Identification of a crystal with a given longitudinal speed of sound among crystals of space group R3m that contain sulfur

Among 10 crystals of space group R3m that contain sulfur, we seek a crystal whose longitudinal speed of sound equals 5.1 km/s to within 0.1 km/s. Candidates are calculated one after the other with PET-OMat-S, using UPET.

The following table lists the candidates together with the mean atomic mass of each, already known.

```
candidate,mean atomic mass (u)
Zn2Hg6Te6SeS,138
ZnPbSeS,96
ZnBe3SeS3,33
Cd4Te2SeS,102
Hg5TeSeS3,131
CdSnTeS,98
LiAlS2,25
Rb4MoSeS3,68
Be4CdTeS4,40
LiCrSeS,42
```

In earlier results for crystals of space group R3m that contain sulfur, the mean atomic mass and the longitudinal speed of sound mostly move in opposite directions, a higher mean atomic mass corresponding to a lower longitudinal speed of sound. This trend directs the search. The first candidate is ZnPbSeS, whose longitudinal speed of sound comes out as 3.1 km/s. The result falls short of the target. The next candidate is therefore Be4CdTeS4, whose mean atomic mass is lower at 40 u. Its result is 5.1 km/s. The crystal sought has thereby been found, after two runs in total.